This brief looks among 11 crystals that contain scandium for one with a density of states near the Fermi level of 0.45 states/eV per atom, with a tolerance of 0.03 states/eV per atom. Runs use LDA in VASP, one candidate at a time.

Known volumes per atom from earlier calculations, one per candidate:

| candidate | structure | volume per atom (Å³) |
|---|---|---|
| ScGa3C3 | P-6m2 | 13.4 |
| ScPt3 | Cu3Au type | 15.2 |
| LaSc3B | Pm-3m | 21.3 |
| ScTi6Ta | P-6m2 | 16.9 |
| ScHgPd2 | Heusler | 16.5 |
| ScTi6Nb | P-6m2 | 16.9 |
| ScZn | Fd-3m | 17.1 |
| La2ScRuO6 | Fm-3m | 12.2 |
| ScFeGe | P-62m | 14.3 |
| ScCd | CsCl type | 20.4 |
| ScTa2Fe | P4/mmm | 16.1 |

Within crystals that contain scandium, earlier results link a larger volume per atom to a higher density of states near the Fermi level in most cases. I let this steer the search.

My first run is for ScTi6Ta. The density of states near the Fermi level is 1.10 states/eV per atom.

Above the target, so the next candidate should have a smaller volume per atom. ScGa3C3, at 13.4 Å³, gives 0.55 states/eV per atom.

From a straight line through the two latest results, the target lies near a volume per atom of 12.8 Å³. La2ScRuO6, with 12.2 Å³, is closest and gives 0.43 states/eV per atom.

This is the crystal I was looking for, so the search ends here.